**Selecting among crystals that contain aluminium by band gap**

Using HSEsol in VASP, we calculate the band gap of 13 crystals that contain aluminium one by one until a value of 6.13 eV, within 0.20 eV, is found. The crystal structures had been relaxed with PBEsol before these calculations. For each candidate, the mean atomic mass is available in advance, as listed below.

| candidate | structure | mean atomic mass (u) |
|---|---|---|
| YAl2Ga2InN6 | Cm | 40.1 |
| Al2InP3 | P3m1 | 43.6 |
| AlIn3Sb4 | P3m1 | 107.3 |
| AlN | NiAs type | 20.5 |
| Al3Ga2In3P7N | Cm | 49.7 |
| AlInCu2O4 | R-3m | 41.6 |
| Al5SbAs4 | I-4m2 | 55.6 |
| AlSb | wurtzite | 74.4 |
| AlSbP2 | P-4m2 | 52.7 |
| ScAlO3 | R3 | 24.0 |
| Al3Ga2In3N8 | Cm | 42.3 |
| Al4C3 | R-3m | 20.6 |
| ScAlN2 | P-4m2 | 25.0 |

Among crystals that contain aluminium, a higher mean atomic mass mostly goes with a smaller band gap, according to earlier results. The search uses this trend. We start with AlIn3Sb4, which gives 0.71 eV. To raise the result, we select YAl2Ga2InN6, with a lower mean atomic mass of 40.1 u. Its value is 2.72 eV. This is below the target, so a crystal with a lower mean atomic mass is next: AlN, with 20.5 u. It gives 6.19 eV. This crystal meets the target, and no further candidates are examined.